The aim here is to find the pressure at which the volume per atom of SnTe (rock salt) comes to 29.4 Å³, within 0.2 Å³. Each step is a PBEsol calculation run in VASP. Calculations are available only at 0, 1.5, 3 and 6 GPa, so the answer has to be one of these settings.

Starting at 0 GPa, we find 31.1 Å³. Because pressure lowers the volume per atom and the current value is too high, the search moves to 1.5 GPa. The result there is 30.1 Å³. A linear estimate based on the last two results gives about 2.6 GPa. The closest setting available is 3 GPa, and there the result is 29.4 Å³. This lies within the tolerance, so 29.4 Å³ counts as reached after three runs in total.